Among 13 crystals that contain oxygen, one is sought whose refractive index at 589 nm with excitons equals 2.06 within 0.02. The candidates are calculated one after the other with G0W0+BSE in VASP. Prior to the calculations, each crystal structure had been relaxed with r2SCAN. Already known for all candidates is the mean atomic mass, listed in the table below.

```
candidate           mean atomic mass (u)
CaCdC2O6 (R-3)                      27.3
SrZrO3 (I4/mcm)                     45.4
BaZrAl2O6 (P4/mmm)                  37.9
MgTa2O6 (C2/m)                      53.6
MgAl2O4 (spinel)                    20.3
ZrGeO4 (I4_1/amd)                   38.0
Ca2ZnO3 (P-3m1)                     32.3
K2TaNbO6 (Cm)                       44.8
Sc2ZrPbO6 (R32)                     48.4
Mg2Al3GaO8 (R-3m)                   23.4
GeO2 (P3_121)                       34.9
MgO (rock salt)                     20.2
Mg2TaAlO6 (Fm-3m)                   35.3
```

Since earlier results for crystals that contain oxygen show that a higher mean atomic mass mostly accompanies a higher refractive index at 589 nm with excitons, this relation serves as a guide in choosing among the candidates.

For Mg2Al3GaO8, the first candidate, the calculation gives 1.76. The value is too low. Taking Mg2TaAlO6 next, whose mean atomic mass is 35.3 u and thus higher, gives 2.13. A straight line through the last two results puts the target at a mean atomic mass of about 33.0 u. Of the crystals left, Ca2ZnO3 comes nearest, with 32.3 u. It gives 2.05. This crystal is therefore the one sought, and the search ends.